# How to find the share of Ti replaced by Zr that gives TiN (rock salt) a wanted Poisson's ratio

Our question is simple to state: what share of Ti replaced by Zr brings the Poisson's ratio of TiN (rock salt) to 0.2501, to within 0.0010? Calculations with PBEsol in VASP will tell us. Runs are available at 0, 25, 50, 75 and 100 % and at no other settings.

The first run, at 75 %, gives 0.2454. That is too low. With one run we cannot yet tell which way to go, so we try 25 % next and get 0.2333.

A linear estimate from the last two runs points to about 94 %. The nearest setting available is 100 %, and there the result is 0.2502. That is within the tolerance, and no further runs are needed.

It helps to collect all the runs in one place, so the table below gives them in the order they were made.

| share replaced (%) | Poisson's ratio |
|---|---|
| 75 | 0.2454 |
| 25 | 0.2333 |
| 100 | 0.2502 |